# Searching among crystals of the CsCl type for a crystal with a prescribed bulk modulus

In this protocol the bulk modulus of 12 crystals of the CsCl type is calculated one crystal after the other with LDA in Quantum ESPRESSO until one of them reaches 125.91 GPa within 6.00 GPa. For each candidate, the mean nearest-neighbour distance is already known from previous calculations, as the table shows.

| candidate | mean nearest-neighbour distance (Å) |
|---|---|
| ScAu | 2.874 |
| MnSi | 2.377 |
| AlCo | 2.420 |
| TiTc | 2.635 |
| ScCu | 2.742 |
| VW | 2.619 |
| VMo | 2.608 |
| AlNi | 2.453 |
| ScPt | 2.796 |
| AlPt | 2.631 |
| AlPd | 2.613 |
| LiPb | 2.991 |

Among crystals of the CsCl type, a larger mean nearest-neighbour distance has in earlier results mostly gone together with a lower bulk modulus. The search uses this to decide which candidate to try. The calculation for AlPd, the first candidate, yields 184.03 GPa. Because the last result is too high, we move to ScPt, whose mean nearest-neighbour distance of 2.796 Å is larger. The calculation yields 162.38 GPa. Since the result lies above the target, we turn to a crystal with a larger mean nearest-neighbour distance, namely ScAu at 2.874 Å. It gives 127.74 GPa. This crystal thus meets the target within the tolerance, which concludes the search after three runs.